# Strain along [0001] under uniaxial stress as a means of setting the density of Al6CoCu2Ag (P3m1)

At which strain along [0001] under uniaxial stress does the density of Al6CoCu2Ag (P3m1) reach 5.046 g/cm³, within 0.005 g/cm³? This was determined by PBEsol calculations in VASP 6.6.1. Runs can be carried out at -1.6, -0.8, 0, +0.8 and +1.6 % and at no other settings.

The first run, at -0.8 %, gives 5.122 g/cm³. The result up to this point is too high. Given that stretching a crystal usually lowers its density, the setting 0 % is taken next, and it gives 5.095 g/cm³. Fitting a straight line to the two most recent points suggests about +1.45 %. The closest setting that can be used is +1.6 %, where the result is 5.043 g/cm³. This agrees with the target of 5.046 g/cm³ within the tolerance, and the search ends after three runs.